The question here is at which biaxial strain in the (001) plane the Fermi velocity of AlFeCo2 (Heusler) reaches 5.918 ×10⁵ m/s, within 0.040 ×10⁵ m/s. We answer it with PBEsol calculations in the unnamed plane-wave code. Runs can be done at -3, -2, -1 and 0 %, but not at any setting in between or beyond.

At 0 %, the first result is 6.003 ×10⁵ m/s. The first run used the setting at one end of the range, and its value came out too high. That leaves only settings on one side, so the next run uses -2 %. It gives 5.490 ×10⁵ m/s. Since the results at -2 % and 0 % bracket the target, we try -1 %, which lies between them, and get 5.893 ×10⁵ m/s. That falls close enough to 5.918 ×10⁵ m/s, and the search is done.